Among 8 crystals with the fluorite structure, a crystal is sought whose elastic constant C11 equals 65.64 GPa, within 10.00 GPa. Each candidate is calculated in turn with MACE-MPA-0 in MACE 0.3.16.

Each candidate's volume per atom, from earlier calculations, appears in the table below.

| candidate | volume per atom (Å³) |
|---|---|
| HgF2 | 15.2 |
| ZrO2 | 11.4 |
| CdF2 | 13.8 |
| SrI2 | 43.5 |
| VH2 | 6.2 |
| RuSi2 | 15.3 |
| SrCl2 | 28.9 |
| SrBr2 | 34.3 |

Guided by earlier results for crystals with the fluorite structure, in which a larger volume per atom mostly came with a lower elastic constant C11, the search picks its candidates accordingly. For the first candidate, CdF2, the elastic constant C11 comes out as 149.86 GPa. Because the last result is too high, RuSi2 is chosen next for its larger volume per atom, 15.3 Å³. It yields 121.91 GPa. A larger volume per atom is needed after this high result, and SrCl2, at 28.9 Å³, is calculated next, giving 71.71 GPa. That crystal meets the target of 65.64 GPa, and the search stops here.